Calculations with rSCAN in VASP 6.6.1 were used to determine the strain along [100] under uniaxial stress at which Ba2SrTi3O9 (Amm2) attains a minimum direct gap of 2.868 eV, within 0.010 eV. Prior to these calculations, all structures were relaxed with r2SCAN. Only the settings -2.25, -1.5, -0.75 and 0 % are accessible in the present set of runs.

At 0 %, the initial calculation yields 2.720 eV. -0.75 % was tried next, because the first run, made at the end of the range of settings, gave a value that was too low and left candidates on one side only. It gave 2.788 eV.

From a straight line through the two most recent points, the target lies at roughly -1.63 %. At -1.5 %, the closest setting available, we obtain 2.872 eV. No further settings were tried, as this value falls within the tolerance. The search thus required three runs.